There are 10 films that contain silicon to choose from. We want one whose work function is 4.872 eV, within 0.030 eV, and we calculate one candidate at a time with PBEsol in GPAW 26.7.0. Before we begin, it helps to see what is known. Earlier calculations give the following mean nearest-neighbour distances for the candidates.

\begin{tabular}{lrrr}
\hline
candidate & crystal structure & film & mean nearest-neighbour distance (Å) \\
\hline
TaW3Si8(010) & Cmmm & 11.8 Å & 2.552 \\
Si2C(11-20) & P3m1 & 4.8 Å & 1.930 \\
Si2GeC(11-20) & P6\_3mc & 5.1 Å & 1.988 \\
MoSi2C3(010) & Imm2 & 9.6 Å & 1.845 \\
FeSiGe(010) & Ima2 & 11.4 Å & 2.370 \\
ZrTiSi4(110) & F222 & 8.5 Å & 2.539 \\
HfCo2Si2(100) & I4/mmm & 7.4 Å & 2.322 \\
SiGe2C(100) & Pmn2\_1 & 4.6 Å & 2.025 \\
NbSiAs(100) & P4/nmm & 8.7 Å & 2.563 \\
NiSi(100) & Pmmn & 7.4 Å & 2.300 \\
\hline
\end{tabular}

Among films that contain silicon, a larger mean nearest-neighbour distance has mostly gone with a smaller work function in earlier results. This helps us decide which candidate to try.

The first candidate is Si2GeC(11-20), which gives 4.987 eV.

That is too high, so next we pick a crystal with a larger mean nearest-neighbour distance: SiGe2C(100), at 2.025 Å. It gives 4.857 eV.

We are now within the tolerance, so this is the crystal the search was meant to find.